## Matching a wanted minimum direct gap among crystals of space group Cm that contain phosphorus

Among 13 crystals of space group Cm that contain phosphorus, one is sought whose minimum direct gap is 2.18 eV, within 0.05 eV. Each candidate is calculated in turn, using HSE06@PBE in GPAW 26.7.0. These calculations start from structures relaxed with PBEsol.

The table below lists the mean atomic mass of each candidate. These values are already known.

| candidate | mean atomic mass (u) |
|---|---|
| Ga8AsP7 | 53 |
| AlGaInP3 | 51 |
| Al3Ga2P4N | 36 |
| AlGa4As2P3 | 55 |
| Al8AsP7 | 32 |
| Ga6SbAsP4 | 62 |
| Al5InAs3P3 | 47 |
| Al3In3As5P | 69 |
| Al2Ga3AsP4 | 46 |
| AlGa2In2P5 | 55 |
| Al3InAs3P | 56 |
| In8AsP7 | 76 |
| KPTeH2O3 | 31 |

Earlier results for crystals of space group Cm that contain phosphorus show that those with a higher mean atomic mass mostly have a smaller minimum direct gap. This guides the choice.

The search begins with Al5InAs3P3, which gives 2.35 eV.

The result is too high. The next candidate is AlGaInP3, with a higher mean atomic mass of 51 u. It gives 2.41 eV.

Against the rule of thumb, AlGaInP3 moved the result away from the target. So the mean atomic mass is only a rough guide. The search goes on. To bring the value down, the search turns to AlGa2In2P5, which has a higher mean atomic mass of 55 u. Its result is 2.23 eV.

This crystal fits. Three runs were made in all.